The question is which share of Te replaced by Se gives BeCu2GeTe4 (I-4) a density of 5.3 g/cm³, to within 0.1 g/cm³, and it is answered by HSE06 calculations in VASP 6.6.1. Here the available settings are 0, 25, 50, 75 and 100 %, and results exist for no others.

We begin at 25 % and obtain 5.7 g/cm³. The value is above the target, but one run alone does not show the direction, so we try 0 % next and obtain 5.8 g/cm³. The value moved away from the target. A run on the other side, at 50 %, gives 5.6 g/cm³. The last step went the right way but not far enough, so the next run is at 75 %, further on. It gives 5.5 g/cm³. This moved towards the target but fell short, so we go further, to 100 %, and obtain 5.3 g/cm³. Since this lies within the tolerance of the target value, we stop here, having made five runs in total.